We want the strain along [001] under uniaxial stress at which the volume per atom of In3Ru (P4_2/mnm) reaches 22.35 Å³, within 0.03 Å³, and we find it with PBEsol calculations in VASP. We can only run calculations at -3, -1.5, 0, +1.5 and +3 %, so those are the settings we have to work with.

Our first try is at 0 %, and it comes out at 22.07 Å³. Right now we are too low. Here the physics helps: stretching a crystal usually gives it more volume. That points us to +3 %, which gives 22.33 Å³. That falls inside the tolerance around the target, and we are done after two runs.